Using the unnamed code and PBEsol, we search for the strain along [001] under uniaxial stress at which Ir (fcc) reaches an electron mean free path at 300 K of 8.4 nm within 0.1 nm. Calculations are available only at the following settings: 0, +1.2, +2.4 and +3.6 %.

The first run, at 0 %, gives 9.1 nm.

Our first choice was an extreme setting, and it produced a value that is too high. Only one side of the range is left to search. Running +2.4 % gives 8.5 nm. We have reached the target of 8.4 nm within the tolerance, so we stop.